Among 10 crystals of four elements, we search for one whose band gap is 3.5 eV within 0.1 eV. The candidates are calculated one by one with HSE06@PBE, using GPAW 26.7.0. All structures used here were first relaxed with r2SCAN.

We start from the known mean atomic mass of each candidate, listed here.

| candidate | structure | mean atomic mass (u) |
|---|---|---|
| CsLuSeS | P2_1/m | 104.73 |
| Y2CdP2Br2 | R3m | 73.14 |
| RbSn2P3O12 | R-3 | 33.77 |
| Sn4SeSO6 | R3m | 56.82 |
| Sr2MgWO6 | I4/m | 47.94 |
| Ba2ZrHfO6 | Fm-3m | 64.04 |
| SrCaZn4P4 | C2/m | 51.31 |
| NaLaSn2O6 | Fm-3m | 49.53 |
| BaZrAl2O6 | R32 | 37.85 |
| Mg2Cd2HgTe5 | C2 | 111.20 |

In crystals of four elements, as earlier results show, the band gap mostly decreases as the mean atomic mass becomes higher. This served as our guide in the search.

1. For Y2CdP2Br2, the first candidate, the calculated band gap is 1.2 eV.
2. Too low, so we move to a lower mean atomic mass. The candidate BaZrAl2O6 has 37.85 u and gives 5.0 eV.
3. A linear estimate from the last two results gives a mean atomic mass of about 51.78 u. The closest remaining candidate is SrCaZn4P4, at 51.31 u. It gives 1.6 eV.
4. A straight-line estimate through the latest two results gives a mean atomic mass of about 43.79 u. Of the candidates not yet calculated, Sr2MgWO6 lies nearest, at 47.94 u, and yields 4.8 eV.
5. Since the value is too high, the next choice is NaLaSn2O6, with a higher mean atomic mass of 49.53 u. Its result is 3.5 eV.

This is the crystal we were looking for, so the search ends here.